This section records a search among 11 crystals that contain nitrogen for one with a static permittivity of 25.48, within 2.00. Each candidate was calculated in turn with r2SCAN in the unnamed code.

The table below lists the band gap of each candidate, taken from earlier calculations.

```
candidate	band gap (eV)
Th2TeN2 (I4/mmm)	2.035
GaN (rock salt)	1.162
SiGeN2O (P2_1)	4.470
Ca2H3NO6 (P-62m)	3.373
Ge3N4 (Fd-3m)	2.686
Ti2N2O (Cmc2_1)	2.444
YScIn2N4 (R-3m)	2.377
Y2Sc3GaN6 (R3)	1.532
GaN (zinc blende)	2.169
InAlN2 (P-4m2)	1.537
Y2Sc3In3N8 (Pmm2)	1.459
```

I relied on a trend seen in earlier results for crystals that contain nitrogen: where the band gap is larger, the static permittivity mostly falls.

For the first candidate, GaN (zinc blende), the static permittivity is 9.95.

That is too low, so I turned next to a crystal with a smaller band gap: GaN (rock salt), whose band gap is 1.162 eV. It gives 52.19.

A straight line through the last two results puts the target at a band gap of about 1.799 eV. Of the remaining candidates, Th2TeN2 comes closest (2.035 eV), and it gives 31.82.

I made three runs in total and did not find the crystal I was looking for. By the rule behind the search and the values obtained, its band gap should lie between 2.035 eV and 2.169 eV. None of the candidates left untried falls in that window. The nearest value came from Th2TeN2, with 31.82.